### Determination of the biaxial strain in its plane that sets the minimum direct gap of WSeS (single layer)

The aim is to find the biaxial strain in its plane at which WSeS (single layer) has a minimum direct gap of 2.205 eV, within 0.010 eV. The minimum direct gap is calculated with GFN1-xTB in tblite 0.8.0. For this search, runs are limited to -1, -0.5, 0, +0.5 and +1 %.

At +0.5 %, the first calculation yields 2.046 eV. Too low. A second run at +1 % is needed to see which way the value moves. It gives 1.968 eV. A straight line through the last two runs reaches the target at about -0.52 %. The nearest available setting is -0.5 %, which gives 2.205 eV. With this result inside the tolerance of the target, the search is complete.